Which of the crystals that contain silver has the wanted minimum direct gap

I looked for a minimum direct gap of 0.97 eV, within 0.10 eV, among 13 crystals that contain silver. Each candidate was calculated in turn, using mBJ in VASP 6.6.1. All crystal structures come from an earlier relaxation with r2SCAN. For guidance I used the mean atomic mass, which is known for all of them:

| candidate | mean atomic mass (u) |
|---|---|
| Ag2GePbS4 (Ama2) | 78.0 |
| AgNO3 (R-3c) | 34.0 |
| Rb2InAgCl6 (Fm-3m) | 60.6 |
| AgAu3Bi4O8 (Imm2) | 103.9 |
| Ag2Te (Cmcm) | 114.4 |
| AgHgPS3 (Cc) | 72.6 |
| AgSbS2 (R-3m) | 73.4 |
| Ag2GePbO4 (Ama2) | 69.9 |
| YAgO2 (P6_3/mmc) | 57.2 |
| ZnAg2GeTe2Se2 (P1) | 95.9 |
| ZnAgF3 (cubic perovskite) | 46.0 |
| Y2CuAgO4 (P-6m2) | 51.7 |
| Ag2SO4 (Fddd) | 44.5 |

Among crystals that contain silver, a higher mean atomic mass mostly goes with a smaller minimum direct gap. That guides the choice here.

1. First up was ZnAgF3. The result was 4.68 eV.
2. That is too high, so I picked a crystal with a higher mean atomic mass: Ag2Te, at 114.4 u. It gave 0.87 eV.

That matches 0.97 eV within the tolerance. This is the one. It took two runs.